I go through 11 crystals of space group Cm one by one, calculating the effective hole mass with PBE in SIESTA 5.4.2, until one is within 0.100 mₑ of 2.824 mₑ.

For each candidate the minimum direct gap is already known from earlier calculations, as follows.

| candidate | minimum direct gap (eV) |
|---|---|
| Ge6SnTe6Se | 0.5 |
| Si4SnC5 | 1.4 |
| ZrHf2SiSe8 | 0.6 |
| Al5SbAs3P3 | 1.2 |
| Ga7InAs3P5 | 0.9 |
| Al2In3BN6 | 0.9 |
| Al3GaSb3As | 0.3 |
| ZrHf2SiO8 | 3.6 |
| TaNbAl2O8 | 3.7 |
| ZnPb4Te3S2 | 1.2 |
| AlInO3 | 2.0 |

I go by a trend from earlier results for crystals of space group Cm: the ones with a larger minimum direct gap mostly also have a larger effective hole mass. The first crystal I calculate is Si4SnC5, with an effective hole mass of 0.613 mₑ. Too low. I switch to a larger minimum direct gap, choosing ZrHf2SiO8 at 3.6 eV: 3.008 mₑ. The result is too high. Next is AlInO3, with a minimum direct gap of 2.0 eV, which is smaller. It gives 2.761 mₑ. AlInO3 meets the target with 2.761 mₑ, after three runs.